Goal: a maximum zone-centre phonon frequency without LO shift of 570.6 cm⁻¹, within 8.0 cm⁻¹, among 9 crystals of space group R32. Method: SevenNet-0 in SevenNet 0.13.0, applied to one candidate after another.

Earlier calculations give the mean nearest-neighbour distance of each candidate. The table lists these values.

\begin{tabular}{lr}
\hline
candidate & mean nearest-neighbour distance (Å) \\
\hline
Sr3LaSi8 & 2.656 \\
LaDyAl2O6 & 2.002 \\
LaSc2BiO6 & 2.156 \\
LuYO3 & 2.219 \\
Sc2ZrPbO6 & 2.073 \\
SrHfAl2O6 & 1.969 \\
SrTiAl2O6 & 1.911 \\
SrZrAl2O6 & 1.975 \\
SrSc2HfO6 & 2.053 \\
\hline
\end{tabular}

Earlier results for crystals of space group R32 show a trend. Those with a larger mean nearest-neighbour distance mostly have a lower maximum zone-centre phonon frequency without LO shift. We use this to guide the choice.

The search begins with SrHfAl2O6, which gives 788.0 cm⁻¹.

Above the target, so we move to a larger mean nearest-neighbour distance. LuYO3 (2.219 Å) yields 575.8 cm⁻¹.

This is the crystal we were looking for. Its result matches the target, 570.6 cm⁻¹.